Among 11 crystals of space group R-3m, we seek one whose lattice thermal conductivity at 300 K is 9 W/(m K) within 1 W/(m K), calculating candidates one by one with PET-OMAD-S in UPET. The table below gives the mean atomic mass of each candidate, which is known in advance.

| candidate | mean atomic mass (u) |
|---|---|
| RbLuTe2 | 128.91 |
| RbLaSe2 | 95.58 |
| RbScO2 | 40.61 |
| KBiS2 | 78.05 |
| RbLuSe2 | 104.59 |
| ScInN2 | 46.95 |
| Mg3ZnGe2O8 | 29.40 |
| B6O | 11.55 |
| RbLuS2 | 81.14 |
| GaCuO2 | 41.32 |
| ScAlN2 | 24.99 |

In earlier results for crystals of space group R-3m, the mean atomic masses and lattice thermal conductivities at 300 K have mostly moved in opposite directions, a higher mean atomic mass usually meaning a lower lattice thermal conductivity at 300 K. The selection follows this pattern.

The first candidate is ScAlN2, whose lattice thermal conductivity at 300 K comes out at 24 W/(m K). This is too high, so a crystal with a higher mean atomic mass is taken next: RbScO2, whose mean atomic mass is 40.61 u. It gives 7 W/(m K). Being too low, the result points towards a lower mean atomic mass. The choice falls on Mg3ZnGe2O8 (29.40 u), which gives 16 W/(m K). The results so far, read alongside the rule that has steered the search, suggest that the desired crystal should have a mean atomic mass between 29.40 u and 40.61 u. No untried candidate lies in this interval, so the search ends here after three runs, the closest result having been 7 W/(m K), for RbScO2.